A target band gap among films that contain lithium

Which crystal, of 10 films that contain lithium, reaches a band gap of 5.64 eV, within 0.10 eV? Candidates are calculated singly with PBE in VASP 6.6.1. Below is the mean nearest-neighbour distance for each candidate, as found in earlier calculations.

```
candidate          crystal structure                    film  mean nearest-neighbour distance (Å)
Li3ZnAg2(001)                      –  9 Å, Zn at the surface                               2.6953
LiNiO2(001)                 I4_1/amd                   8.3 Å                               1.9341
LiBeAs(100)                        –  9 Å, Li at the surface                               2.3758
Li2TaNbO6(11-20)                 R-3                   5.2 Å                               1.8833
Ca2LiMg(110)                 Heusler                  11.2 Å                               3.3232
LiAl3(100)                    I4/mmm                   6.1 Å                               2.7864
Li2SO4(001)                   P2_1/c                   8.0 Å                               1.6091
Li3Al2GaO6(10-10)               P31m                   4.6 Å                               1.7729
LiPd2Sn(110)                 Heusler                   6.7 Å                               2.6547
Li2TaSbO6(11-20)                 R-3                   5.2 Å                               1.9229
```

Earlier results for films that contain lithium show that those with a larger mean nearest-neighbour distance mostly have a smaller band gap. This guides the choice of candidate. Starting with LiAl3(100) gives 0.00 eV. Too low. Next comes Li2SO4(001), with a smaller mean nearest-neighbour distance of 1.6091 Å. Result: 5.71 eV. A match. Search finished after two runs.